**Which of the crystals that contain sodium has the band gap I want?**

Here the task is to find, among 15 crystals that contain sodium, a crystal whose band gap is 2.16 eV, with a tolerance of 0.30 eV. Each candidate is calculated separately with r2SCAN, running GPAW.

I start from the formation energy of the candidates, which is known from earlier calculations:

```
candidate   structure  formation energy (eV/atom)
Cs2NaAgF6       Fm-3m                      -2.294
NaAgSe         P4/nmm                      -0.654
NaTlCl3         Fm-3m                      -1.229
Na4Br3F         Pm-3m                      -2.025
NaAgCl2         P-3m1                      -1.359
NaAs3H2O9         P-1                      -1.312
CsNaCl2          R-3m                      -2.109
NaAgBr2          P3m1                      -1.218
NaHg             Cmcm                      -0.261
NaSrHfNbO6      F-43m                      -3.183
NaBF4            Cmcm                      -3.163
NaMgF3           Cmcm                      -3.474
Na2AlGaF8        Amm2                      -3.251
Na3ScCl4F2     I4/mmm                      -2.533
NaHg        CsCl type                      -0.249
```

Earlier results for crystals that contain sodium show that those with a higher formation energy mostly have a smaller band gap. I use this to guide my choice.

I start with NaMgF3, whose band gap comes out at 7.87 eV. Since the value lies above the target, I choose a crystal with a higher formation energy. This is NaAgCl2 (-1.359 eV/atom), which gives 2.16 eV. That meets the target 2.16 eV within the tolerance, so the search ends with this crystal.